# Picking a crystal from crystals of space group Imm2 that contain sulfur by its shear modulus

We search 10 crystals of space group Imm2 that contain sulfur for a shear modulus of 17 GPa, within 1 GPa, running PET-OMat-S in UPET for one candidate at a time.

For each candidate, the mean nearest-neighbour distance from earlier calculations is listed here.

<table>
<tr><th>candidate</th><th>mean nearest-neighbour distance (Å)</th></tr>
<tr><td>Zn3SeS2</td><td>2.377</td></tr>
<tr><td>Zn3Cd2TeS4</td><td>2.453</td></tr>
<tr><td>Cd5TeSe3S</td><td>2.680</td></tr>
<tr><td>ZnCd2Hg2S5</td><td>2.518</td></tr>
<tr><td>Mg7SeS6</td><td>2.474</td></tr>
<tr><td>Hg7SeS6</td><td>2.602</td></tr>
<tr><td>Cd3SeS2</td><td>2.589</td></tr>
<tr><td>MnZnCdS3</td><td>2.423</td></tr>
<tr><td>Cs2MnFeS4</td><td>2.509</td></tr>
<tr><td>Zn3TeSeS</td><td>2.476</td></tr>
</table>

Among crystals of space group Imm2 that contain sulfur, a larger mean nearest-neighbour distance has mostly gone with a lower shear modulus in earlier results, and this guides which candidate we try.

1. For MnZnCdS3, the first crystal calculated, the shear modulus is 21 GPa.
2. That result is too high, so a crystal with a larger mean nearest-neighbour distance comes next: Zn3TeSeS, whose mean nearest-neighbour distance is 2.476 Å. It gives 26 GPa.
3. Zn3TeSeS does not follow the rule of thumb: its result lies further from the target. Other things besides the mean nearest-neighbour distance matter, and the search continues. Since the last result exceeded the target, Cd3SeS2 was tried next, as its mean nearest-neighbour distance of 2.589 Å was larger. It gave 17 GPa.

This is the crystal we were looking for, so the search ends here.